### Candidates among crystals of space group Cmcm for a chosen volume per atom

Which of 14 crystals of space group Cmcm has a volume per atom of 16.16 Å³, to within 1.00 Å³? Each candidate is calculated in turn with r2SCAN+rVV10 in VASP 6.6.1. Each candidate's mean atomic mass is available beforehand and is given in the table.

```
candidate  mean atomic mass (u)
VB                           31
TlCl                        120
ReB                          99
Si2Te                        61
PbTe                        167
Sn2Te                       122
MoO3                         36
WB                           97
Ta3Ru                       161
PbSe                        143
Sn3SO6                       48
SnS                          75
TiSe5                        74
InBr                         97
```

In earlier results for crystals of space group Cmcm, those with a higher mean atomic mass have mostly had a larger volume per atom. This trend, which holds for crystals of space group Cmcm, is used to guide the choice. The first candidate is PbSe, with a volume per atom of 28.55 Å³. This is too high, so a crystal with a lower mean atomic mass is tried next: SnS, whose mean atomic mass is 75 u. It gives 23.91 Å³. The value is above the target. The next candidate has a lower mean atomic mass: MoO3, at 36 u, which gives 12.22 Å³. A linear estimate from the last two results points to a mean atomic mass of roughly 49 u. The closest remaining candidate is Sn3SO6, at 48 u, which gives 16.43 Å³. That matches the target of 16.16 Å³, and the search stops after four runs.